## The biaxial strain in the (001) plane at which Fe2Co3Ni2Pt (Pmmm) reaches a target volume per atom

The question here is which biaxial strain in the (001) plane sets the volume per atom of Fe2Co3Ni2Pt (Pmmm) to 11.64 Å³, within 0.01 Å³, and we answer it with CHGNet 0.3.0 calculations in the chgnet package. Calculations are possible at -3, -2, -1 and 0 % and at no intermediate or further settings.

At −1 %, the first run yields 11.58 Å³. So far the result is too low, and stretching a crystal usually gives it more volume. The search therefore continues with 0 % and obtains 11.63 Å³. The value falls within the tolerance, and the search concludes here.